Rhenium-doped crystals that contain sulfur: identification of a crystal with a specified substitution energy

A crystal with a substitution energy of 1.825 eV (tolerance 0.030 eV) is sought among 13 rhenium-doped crystals that contain sulfur. Each candidate is calculated in turn, using PBE+D3(BJ) in VASP. The change in volume per atom of each candidate, taken from earlier calculations, is listed below.

\begin{tabular}{lrrr}
\hline
candidate & crystal structure & defect & change in volume (\%) \\
\hline
MoS2 & P6\_3/mmc & Re-doped, cell of 24 atoms & -0.890 \\
Mo4Te3Se2S3 & P3m1 & Re-doped, cell of 36 atoms & -0.593 \\
VW2MoS8 & Pmm2 & Re-doped, cell of 24 atoms & -2.049 \\
WMoSe2S2 & P3m1 & Re-doped, cell of 24 atoms & -1.004 \\
VMo3S8 & Pmm2 & Re-doped, cell of 24 atoms & -1.926 \\
W2SeS3 & Pmm2 & Re-doped, cell of 24 atoms & -0.285 \\
MoSeS & P-3m1 & Re-doped, −3\% biaxial strain in the (0001) plane, cell of 24 atoms & -0.364 \\
TaMoS4 & P-6m2 & Re-doped, −1.2\% biaxial strain in the (0001) plane, cell of 24 atoms & -1.458 \\
Mo2TeS3 & P3m1 & Re-doped, cell of 24 atoms & 0.154 \\
TaMoSe2S2 & P-6m2 & Re-doped, cell of 24 atoms & -1.466 \\
W3MoSe7S & P3m1 & Re-doped, cell of 36 atoms & -0.747 \\
WMoS4 & Pmma & Re-doped, cell of 24 atoms & -0.413 \\
Mo4SeS7 & P3m1 & Re-doped, cell of 48 atoms & -0.626 \\
\hline
\end{tabular}

In earlier results for rhenium-doped crystals that contain sulfur, the substitution energy is mostly higher where the change in volume per atom is larger. This was taken as a guide for the search among rhenium-doped crystals that contain sulfur.

The first candidate is Re-doped Mo4Te3Se2S3. Its substitution energy comes out as 1.223 eV.

The value falls short of the target. A larger change in volume per atom is chosen, that of Re-doped Mo2TeS3 (0.154 %), giving 1.802 eV.

With this result the search ends, since this crystal is the one being looked for.